# Selection of a crystal with a given band gap from a set of crystals that contain lanthanum

Calculations with MS2 in VASP are used to find, among 12 crystals that contain lanthanum, a crystal whose band gap equals 4.331 eV to within 0.200 eV. Only one candidate is calculated at a time.

Earlier calculations provide the formation energy of every candidate, as summarised in the table below.

| candidate | structure | formation energy (eV/atom) |
|---|---|---|
| LaMg2 | cubic Laves | -0.129 |
| Ca2La | cubic Laves | 0.297 |
| LaGa6 | Pm-3m | 0.249 |
| LaScO3 | P-6m2 | -3.378 |
| LaAl6 | Pm-3m | 0.480 |
| LaLuO3 | R-3c | -3.613 |
| KLaZr2O6 | I-42m | -3.378 |
| LaNbO4 | P-4m2 | -2.910 |
| LaYO3 | P3m1 | -3.648 |
| LaB6 | Pm-3m | -0.570 |
| LaScO3 | R-3c | -3.720 |
| LaAlO3 | cubic perovskite | -3.552 |

For crystals that contain lanthanum, a higher formation energy has been found in earlier results to go mostly with a smaller band gap, and the selection was guided accordingly.

For LaMg2, the first candidate, the band gap is calculated to be 0.000 eV.

This result is too low, so a crystal with a lower formation energy is taken next: LaScO3 (R-3c), with a formation energy of -3.720 eV/atom. It gives 4.555 eV.

From a linear estimate, a formation energy of about -3.543 eV/atom is expected to give the target. The calculation is therefore performed for LaAlO3 (-3.552 eV/atom), the closest remaining candidate, giving 3.682 eV.

As the value falls short of the target, a candidate with a lower formation energy is chosen, namely LaYO3 (-3.648 eV/atom), which yields 4.276 eV.

As this value lies within the tolerance of the target, the search among the crystals was concluded with this candidate.